For WSnO5 (I4mm), the pressure is varied until the volume per atom reaches 17.46 Å³, within 0.08 Å³. Each value comes from PBE in GPAW. Settings available for runs: 0, 3, 6 and 9 GPa. Intermediate values are not covered.

At 0 GPa, the calculation gives 18.94 Å³. Pressure lowers the volume per atom. With the value so far too high, the search continues at 6 GPa, which yields 17.92 Å³.

A linear estimate from the last two points puts the target near 8.7 GPa. We run at 9 GPa, the closest setting, and get 17.42 Å³. The search ends at 9 GPa with 17.42 Å³, matching 17.46 Å³, after three runs.